Setting the mean nearest-neighbour distance of Zr2SeN2 (P6_3/mmc) by share of Se replaced by Te

This section determines the share of Se replaced by Te at which Zr2SeN2 (P6_3/mmc) has a mean nearest-neighbour distance of 2.2948 Å, within 0.0030 Å, using PBEsol in Quantum ESPRESSO 7.5. At present, runs can be set up at 0, 25, 50, 75 and 100 % only.

The first run, at 0 %, gives 2.2856 Å. Because the opening run already used the outermost setting and came out too low, the search could move in one direction only. The next run used 50 %, with the result 2.3026 Å. According to a straight line through the last two runs, about 27 % should meet the target. The run at 25 %, the closest setting, gives 2.2942 Å. The target of 2.2948 Å is met within the tolerance, and no further runs are needed.